The task is to find, among 15 crystals that contain selenium, one whose density of states near the Fermi level is 0.415 states/eV per atom to within 0.020 states/eV per atom. Each candidate is calculated in turn with r2SCAN in the unnamed code. The crystal structures were relaxed beforehand with a different method, r2SCAN+rVV10.

Here are the candidates together with their known mean atomic mass.

```
candidate  structure  mean atomic mass (u)
TaMoSe4           Cm                 98.80
MoSnSeS3          Pm                 64.97
V2TeSe2S        P3m1                 69.91
Sn2Te3Se        P3m1                116.53
NiSe2      CdI2 type                 72.21
Pt2TeSe2S       P3m1                117.96
HgPbSe2        P-6m2                141.43
PtMoSeS3          Pm                 77.70
NiSe2       P6_3/mmc                 72.21
AgPbSeBr      P4/nmm                118.49
Ge2TeSe2S       P3m1                 77.14
NbMoSeS3          Pm                 60.67
Hf2TeSe2S       P3m1                112.43
WSnSe4          P3m1                103.07
HfWSe4          P3m1                113.04
```

For crystals that contain selenium, earlier results give a useful rule: the mean atomic mass and the density of states near the Fermi level mostly move in opposite directions, so a higher mean atomic mass points to a lower density of states near the Fermi level. We let this guide the search.

1. We begin with Hf2TeSe2S, which gives 0.174 states/eV per atom.
2. Since we are below the target, we move to a lower mean atomic mass. The candidate is NiSe2 (CdI2 type) (72.21 u), and it gives 0.443 states/eV per atom.
3. A straight line through the last two results puts the target at a mean atomic mass of about 76.40 u. Of the candidates left, Ge2TeSe2S comes nearest, with 77.14 u, and it gives 0.398 states/eV per atom.

This crystal is the one we were looking for, since its result lies within the tolerance of the target.